At which pressure does the volume per atom of MgAlGaSe4 (I-4) reach 23.70 Å³, within 0.10 Å³? Calculations with PBEsol in the unnamed code are used to find out. Runs can be done only at 0, 1, 2 and 4 GPa, and at no other settings.

Run one is at 0 GPa and comes out at 25.01 Å³. So far the result is too high, and pressure lowers the volume per atom. That points to 2 GPa, and the run there gives 23.77 Å³. This is close enough to 23.70 Å³, and the search ends.